A search was made for the strain along [11-20] under uniaxial stress at which the density of Li2TaNbO6 (R-3) equals 6.028 g/cm³ to within 0.005 g/cm³, using PBEsol as implemented in VASP 6.6.1. Only the settings -1, 0, +1 and +2 % can be examined, as the runs are restricted to these values.

The value obtained at +1 %, the starting point, is 5.991 g/cm³.

It is known that stretching a crystal usually lowers its density. As the result so far was too low, the search continued with 0 %, yielding 6.025 g/cm³.

This lies within the tolerance, and the search ended there.